We have 9 crystals of the CsCl type and want one with a lattice parameter a of 2.787 Å, give or take 0.040 Å. The lattice parameter a is calculated with PBEsol+D4, using VASP, for one crystal at a time.

To guide the search we use the mean atomic mass, already known for each candidate and listed below.

```
candidate  mean atomic mass (u)
SnTe                      123.2
WS                        108.0
TiAl                       37.4
TaTe                      154.3
PbTe                      167.4
SiO                        22.0
AlRu                       64.0
ZnCu                       64.5
TaN                        97.5
```

Earlier results for crystals of the CsCl type show that those with a higher mean atomic mass mostly have a larger lattice parameter a. We use this to guide the choice.

For ZnCu, our first candidate, the calculation gives 2.893 Å. Since we are above the target, we move to a lower mean atomic mass. The candidate is AlRu (64.0 u), and it gives 2.963 Å. Here the rule of thumb fails: AlRu takes us further from the target. The mean atomic mass alone does not decide the result, but we continue. To bring the result down, we pick a crystal with a lower mean atomic mass, namely TiAl at 37.4 u. The calculation gives 3.146 Å. With TiAl, the result moved away from the target although the mean atomic mass pointed the other way. We take this into account and go on. Since we are above the target, we move to a lower mean atomic mass. The candidate is SiO (22.0 u), and it gives 2.762 Å. This crystal meets the target of 2.787 Å within the tolerance, so it is the one we were looking for. The search took four runs.